### Matching a wanted volume per atom within crystals that contain copper

Among 12 crystals that contain copper, one is sought whose volume per atom is 13.87 Å³ within 0.20 Å³. Calculations with PBE in VASP are run on one candidate after another.

The mean atomic mass of every candidate is already known and listed below.

```
candidate	mean atomic mass (u)
MnCuHg2 (P4/mmm)	130
Mg2Cu3O5 (R3m)	32
BaYCuAgO5 (P4mm)	53
CuHg2Ir (P4/mmm)	164
Co2Cu (I4/mmm)	60
Cu2AgSn (F-43m)	88
Cu3SbSe4 (R3m)	79
TiCu (Pmma)	56
HfMnCuP (I4_1/amd)	82
AlCoCu2 (R3m)	53
Cu2Pt (CdI2 type)	107
ZrHfCuP (P2_1/m)	91
```

We can use a trend seen before in crystals that contain copper: a higher mean atomic mass mostly comes with a larger volume per atom. It points to the next candidate. Candidate one is Cu3SbSe4, which gives 23.46 Å³. The result is too high. We move to Mg2Cu3O5, whose mean atomic mass is lower at 32 u, and get 11.86 Å³. The last result sits below the target. Next comes BaYCuAgO5, with its higher mean atomic mass of 53 u, and it gives 13.97 Å³. The search ends with BaYCuAgO5, at 13.97 Å³, after three runs.